Using GPAW with PBE, I searched for the biaxial strain in the (0001) plane at which the density of AlGaInSb3 (P3m1) comes to 4.92 g/cm³, within 0.01 g/cm³. The runs are limited to the following settings: 0, +0.5, +1 and +1.5 %.

The first calculation, at +1.5 %, gives 4.88 g/cm³. The value so far is too low. Since stretching a crystal usually lowers its density, the next run goes to +1 %, which gives 4.91 g/cm³. Good enough. The search ends here, after two runs in total.